Finding the pressure that gives Al6Sb2As3P (Cm) a chosen mean nearest-neighbour distance

For Al6Sb2As3P (Cm), the task is to find the pressure at which the mean nearest-neighbour distance equals 2.4664 Å to within 0.0040 Å. The runs below are PBE calculations done in VASP. Keep in mind that the settings are fixed in advance. Only 0, 2, 4 and 8 GPa can be used.

The search begins with a run at 0 GPa, which gives 2.4887 Å. To correct a value that is too high, we use the fact that pressure usually brings the atoms closer together. This leads to 4 GPa, and the run gives 2.4439 Å. If we draw a straight line through the last two results, it meets the target at roughly 2.0 GPa. We use the closest setting, 2 GPa, and obtain 2.4649 Å. That is close enough to 2.4664 Å, and no further runs are needed.